For BeS (zinc blende), the pressure is to be found at which the lattice parameter a equals 4.7247 Å to within 0.0070 Å. The question is answered by calculations with PBE+D4, using VASP. No settings other than 0, 3, 6 and 9 GPa were considered in the calculations.

The value obtained in the first run, at 0 GPa, is 4.8280 Å. The next run used 6 GPa, which gave 4.7407 Å. This setting was chosen on the side indicated by physics, since pressure usually shortens the lattice parameters and the preceding value was too high. Continuing in the same direction, a run at 9 GPa is made, as the last step fell short. It yields 4.7033 Å. Although 4.7247 Å is bracketed by the results for 6 GPa and 9 GPa, which are neighbouring settings, neither result is close enough to it. No finer setting is available. The best result is 4.7407 Å, for 6 GPa, and linear interpolation puts the target at about 7.3 GPa.